At what biaxial strain in the (001) plane would the density of ZrO2 (P2_1/c) reach 5.663 g/cm³, within 0.009 g/cm³? Calculations with PBE in VASP were used to find out. Only a fixed set of settings was available for the simulations: -1.5, -0.75, 0, +0.75 and +1.5 %.

The initial run was made at +1.5 % and gave 5.575 g/cm³. With the current value too low, the search drew on a basic fact: stretching a crystal usually lowers its density. Following it, the next run was made at +0.75 % and gave 5.622 g/cm³. Fitting a straight line to the last two runs gave an estimate of about +0.10 %. The closest available setting was 0 %, and it yielded 5.668 g/cm³. That settled it. The result lay within the tolerance, and three runs had been enough.